## Finding the share of Ga replaced by Al that gives Ga4InSb5 (Cm) a wanted band gap

Using r2SCAN in VASP 6.6.1, we calculate the band gap of Ga4InSb5 (Cm) at several values of the share of Ga replaced by Al until it reaches 0.93 eV, within 0.10 eV. All structures had been relaxed with PBEsol before the properties were calculated with a different method. Calculations are available only at 25, 62.5, 75 and 100 %, so the answer has to be chosen from among these settings.

We begin at 25 % and obtain 0.28 eV.
We started at one end of the available settings, and the value there is too low. Only the settings on the opposite side can help, so the next run uses 62.5 % and yields 0.54 eV.
This moved towards the target but fell short, so we go further, to 75 %, and obtain 0.66 eV.
The value moved the right way but not far enough. A run further on, at 100 %, gives 1.19 eV.
Although 0.93 eV falls between the results for the neighbouring settings 75 % and 100 %, neither of them comes within the tolerance, so the search ends without a match. Of the two, 100 % comes closest with 1.19 eV, and interpolating linearly between them puts the target near 88 %.